Which of 11 crystals of two elements has a minimum direct gap of 1.89 eV, within 0.08 eV? To find out, I calculated the minimum direct gap with HSE06+D3(BJ) in VASP 6.6.1 for one candidate after another. The structures used here had already been relaxed with PBE.

Here are the candidates with their mean atomic mass, which I had before the search.

```json
[
  {"candidate": "AlSb", "structure": "zinc blende", "mean atomic mass (u)": 74},
  {"candidate": "SiO2", "structure": "P3_121", "mean atomic mass (u)": 20},
  {"candidate": "SrTe", "structure": "rock salt", "mean atomic mass (u)": 108},
  {"candidate": "AuI", "structure": "wurtzite", "mean atomic mass (u)": 162},
  {"candidate": "BAs", "structure": "wurtzite", "mean atomic mass (u)": 43},
  {"candidate": "GaP", "structure": "R-3m", "mean atomic mass (u)": 50},
  {"candidate": "CuBr", "structure": "zinc blende", "mean atomic mass (u)": 72},
  {"candidate": "CdSe", "structure": "wurtzite", "mean atomic mass (u)": 96},
  {"candidate": "GeO2", "structure": "rutile", "mean atomic mass (u)": 35},
  {"candidate": "CuCl", "structure": "zinc blende", "mean atomic mass (u)": 49},
  {"candidate": "Li3Bi", "structure": "P6_3/mmc", "mean atomic mass (u)": 57}
]
```

Among crystals of two elements, the earlier calculations mostly pair a higher mean atomic mass with a smaller minimum direct gap. I applied this rule only to crystals of two elements when choosing the next candidate.

The search began with CuCl, which gave a minimum direct gap of 2.34 eV. That is too high, so I moved to a crystal with a higher mean atomic mass: Li3Bi, at 57 u. It gave 1.37 eV. The value lies below the target, so I went on to GaP, whose mean atomic mass is lower (50 u). It gave 1.91 eV. That matches the target of 1.89 eV within the tolerance, which makes this crystal the one sought. The search took three runs.